The task is to find which of 9 crystals of space group Amm2 has an effective hole mass of 0.67 mₑ, within 0.04 mₑ. The effective hole mass is calculated for one candidate at a time, with LAK in VASP. Relaxation of the structures was done first, with PBE.

Earlier calculations supply the band gap. The table gives it for every candidate.

| candidate | band gap (eV) |
|---|---|
| NaLaHf2O6 | 4.47 |
| HfTiPb2O6 | 3.38 |
| Zr2HfPb3O9 | 3.26 |
| KTi2BiO6 | 3.12 |
| KLaTi2O6 | 2.72 |
| Zr2TiPb3O9 | 3.23 |
| Ca3Ti2SnO9 | 3.01 |
| GeSnO3 | 1.73 |
| KScTi2O6 | 3.10 |

Earlier results for crystals of space group Amm2 show a trend. Those with a larger band gap mostly have a smaller effective hole mass. This guides the choice. The rule applies only to crystals of space group Amm2.

A first calculation for KScTi2O6 gives 1.70 mₑ. This lies above the target. The search moves to a larger band gap. The candidate is HfTiPb2O6 (3.38 eV), and it gives 0.58 mₑ. A linear estimate from the last two results points to a band gap near 3.36 eV. The closest candidate left is Zr2HfPb3O9, with 3.26 eV. Its result is 0.65 mₑ. It matches the target of 0.67 mₑ. The search stops after three runs.